The question is at which share of Pd replaced by Rh the volume per atom of Pd (fcc) reaches 14.41 Å³, within 0.06 Å³. I answer it with PBE calculations in Quantum ESPRESSO. For this check, calculations are possible at 0, 25, 50, 75 and 100 % only, and I cannot add intermediate settings.

At 50 % the result is 14.70 Å³. The value is above the target. With only one point I cannot tell which way to move, so I ran a second calculation at 25 %, which gives 15.02 Å³.

From the last two runs, a linear estimate points to about 73 %, so I chose 75 % as the nearest available setting. It gives 14.39 Å³. The result is within tolerance of the target, so no further runs are needed. Total: three runs.